For CaSi (Cmcm), where does the mean nearest-neighbour distance hit 2.7591 Å, to within 0.0008 Å, as we vary the thickness of a film with (001) faces? We find out with PBE in SIESTA. We're limited here, because the only settings available for a run are 3.9, 5.8, 7.7 and 9.7 Å.

The first run is at 3.9 Å, and it comes out at 2.6960 Å. An extreme setting was tried first, and its value is too low. The search therefore moves to the remaining side, starting with 7.7 Å, which yields 2.7612 Å. The results at 3.9 Å and 7.7 Å bracket the target. Running at 5.8 Å, between the two, gives 2.7593 Å. So we have hit the target of 2.7591 Å within the tolerance, and it took three runs in total.